This search looks for the share of Ge replaced by Sn that brings the mean nearest-neighbour distance of SiGe3S8 (C2) to 2.2986 Å, within 0.0050 Å, using PET-OMat-S in UPET 0.3.1. Calculations are available at 0, 33.3, 66.7 and 100 % and at no other settings.

The first run, at 0 %, gives 2.1956 Å.

Since the first run was at the end of the range and already came out too low, the search can move in one direction only. 33.3 % gives 2.2151 Å.

Moving further in the same direction, to 66.7 %, gives 2.2282 Å.

Right direction, but too short a step. Going further, to 100 %, gives 2.3001 Å.

That meets the target of 2.2986 Å: 100 % gives 2.3001 Å.